For Ti2CO2 (I-4m2), the pressure giving a lattice parameter c of 10.615 Å within 0.050 Å is located with PBEsol calculations in VASP. Only 0, 3, 6, 9 and 12 GPa are supported as settings for new runs.

At 0 GPa, a value of 11.843 Å is obtained. It is known that pressure usually shortens the lattice parameters. With the current value too high, 3 GPa was therefore chosen next, and 11.188 Å was obtained. A linear estimate from the last two runs puts the target near 5.6 GPa. At 6 GPa, the closest setting available, 10.909 Å is obtained.

The linear estimate based on the last two runs is 9.2 GPa. Taking the nearest available setting, 9 GPa, yields 10.731 Å. From a straight line through the last two results, the target is expected at about 11.0 GPa. The run at 12 GPa, the nearest possible, gives 10.596 Å. Since the target is reached within the tolerance, the search is complete.

The runs are summarised in the following table, in order of execution.

```
pressure (GPa),c (Å)
0,11.843
3,11.188
6,10.909
9,10.731
12,10.596
```